The question was at which strain along [1-100] under uniaxial stress the volume per atom of FeSe (NiAs type) would be 14.76 Å³, with a tolerance of 0.01 Å³. It was answered by runs with PBEsol in GPAW. The available settings were limited to -1.5, -0.75, 0, +0.75 and +1.5 %, and no runs were made at other values.

The run at -0.75 % came first and gave 14.72 Å³. The result up to this point was too low. Because stretching a crystal usually gives it more volume, the setting was changed to +0.75 %. This gave 14.80 Å³. The straight line through the two most recent results crossed the target near 0.00 %. At 0 %, the nearest available setting, the result was 14.76 Å³. This met the tolerance, and the search stopped after three runs.

All runs were recorded in the table below, in the order in which they were carried out.

```
strain (%)  volume per atom (Å³)
-0.75                      14.72
0.75                       14.80
0                          14.76
```